# Finding the wanted minimum direct gap among crystals that contain germanium

The task is to find, among 10 crystals that contain germanium, one whose minimum direct gap is 0.63 eV, within 0.10 eV. I calculate candidates one by one with rev-vdW-DF2 in CP2K 2026.2. The geometries are those relaxed with r2SCAN, a separate step with another method. For each candidate, the mean atomic mass is already known. The table gives it.

| candidate | structure | mean atomic mass (u) |
|---|---|---|
| Mg4SiGeO8 | P3m1 | 23.3 |
| In2Ge2O7 | Fd-3m | 44.3 |
| GeSnC2 | Cm | 53.8 |
| Zr2SiGeO8 | I-4m2 | 34.3 |
| Si5GeN8 | Pm | 23.2 |
| Si4GeC5 | Cm | 24.5 |
| Ge3Sn2Te4Se | R3m | 104.5 |
| Hf2GeSnO8 | Cmmm | 56.4 |
| Si3GeO8 | P2/m | 23.7 |
| GeSnO4 | Pnc2 | 42.6 |

Earlier results for crystals that contain germanium show that those with a higher mean atomic mass mostly have a smaller minimum direct gap, and I use that to guide the choice. My first calculation is for Si5GeN8 and gives 4.26 eV. That is too high, so I take a crystal with a higher mean atomic mass next: Hf2GeSnO8, whose mean atomic mass is 56.4 u. It gives 1.95 eV. The value is too high. Next is Ge3Sn2Te4Se, with a higher mean atomic mass of 104.5 u, and it gives 0.59 eV. It falls within the tolerance, so this crystal is the one, found after three runs.